The target is a band gap of 1.614 eV, within 0.060 eV, and the candidates are 9 crystals that contain selenium. Calculations with B3LYP in VASP 6.6.1 are run for one candidate after another. Before these calculations, the structures had been relaxed with a different method, PBE.

The following table gives the mean atomic mass of every candidate, which is known in advance.

| candidate | structure | mean atomic mass (u) |
|---|---|---|
| Cd2TeSe | R3m | 108 |
| ZnCdSe2 | P6_3mc | 84 |
| Hf4SeS7 | R3m | 85 |
| GaCuSe2 | I-42d | 73 |
| MgCdSeS | P3m1 | 62 |
| Ge2TeSe | R-3m | 88 |
| ScBiSeO2 | Cmcm | 73 |
| ZrPbSeO2 | P4/mmm | 82 |
| RbKSeBr6 | I-4m2 | 76 |

The choice of candidates is guided by earlier results for crystals that contain selenium: there, a higher mean atomic mass mostly comes with a smaller band gap.

The first candidate is MgCdSeS, with a calculated band gap of 2.603 eV. The result is above the target. The search therefore moves to a crystal with a higher mean atomic mass, ZnCdSe2 (84 u), which gives 1.895 eV. The last two results, joined by a straight line, meet the target at a mean atomic mass of about 93 u. Of the remaining crystals, Ge2TeSe (88 u) is closest. It gives 1.126 eV. By a straight line through the two latest results, the target lies near a mean atomic mass of 85 u. So next is Hf4SeS7, at 85 u: 1.729 eV. The search ends here without a match. Judging by the results so far and the rule that guided the search, the wanted crystal should have a mean atomic mass between 85 u and 88 u, yet none of the untried candidates falls in that range. The closest result came from Hf4SeS7, at 1.729 eV.